We want the volume per atom of RbLiTa2O6 (Pmm2) at 12.910 Å³, within 0.010 Å³. Calculations with PBEsol in VASP tell us which strain along [100] under uniaxial stress achieves this. We restrict the search to -1, 0, +1 and +2 %, since these are the only settings at which a run is possible.

Our first setting is 0 %. It gives 12.761 Å³. So far the result is too low. We know that stretching a crystal usually gives it more volume. This points us to +1 %, and the run there gives 12.834 Å³. We fit a straight line to the last two runs and read off about +2.0 %. The run at +2 %, nearest to that, gives 12.913 Å³. This result meets the target within the tolerance, and the search ends.